Among 11 crystals of space group P-3m1, one with a Debye temperature of 244.9 K is wanted, to within 5.0 K. The Debye temperature is obtained for each candidate in turn with PBEsol, using GPAW.

The table below gives the volume per atom of each candidate, taken from earlier calculations.

| candidate | volume per atom (Å³) |
|---|---|
| Li2CuBr3 | 19.5 |
| CaCd2As2 | 23.4 |
| GeSn | 28.6 |
| KTlCl2 | 30.9 |
| SnPb2S3 | 24.9 |
| NaCrS2 | 17.5 |
| NaIrS2 | 17.8 |
| CaCd2Sb2 | 27.7 |
| CaCd2P2 | 21.6 |
| K2GeF6 | 14.2 |
| Ta2Mo | 16.8 |

Previous work on crystals of space group P-3m1 shows that a larger volume per atom usually goes with a lower Debye temperature. Within crystals of space group P-3m1, this serves as a guide when choosing which candidate to calculate. Beginning with NaIrS2, the result is 316.6 K. The value is too high. A crystal with a larger volume per atom is taken next, CaCd2As2 (23.4 Å³), and gives 269.0 K. A linear estimate from the last two results places the target at a volume per atom of about 26.2 Å³. The nearest remaining candidate is SnPb2S3, at 24.9 Å³, which yields 247.2 K. The crystal sought has therefore been found, after three runs.